Goal: a volume per atom of 16.0 Å³ (within 0.1 Å³) for TiNbGe4 (F222), reached by changing the pressure. Calculations were done with PBE in CP2K 2026.2. Calculations could be set up at 0, 5, 10 and 20 GPa and at no other settings.

Starting at 0 GPa, we obtained 16.5 Å³. Because pressure lowers the volume per atom and the last result was too high, the next setting followed directly: 10 GPa. Its run gave 15.4 Å³. A linear estimate from the last two runs gave about 4.5 GPa. At 5 GPa, the nearest available setting, the result was 15.9 Å³. This was close enough to 16.0 Å³, which ended the search after three runs.

The table below lists every run in the order it was carried out.

| pressure (GPa) | volume per atom (Å³) |
|---|---|
| 0 | 16.5 |
| 10 | 15.4 |
| 5 | 15.9 |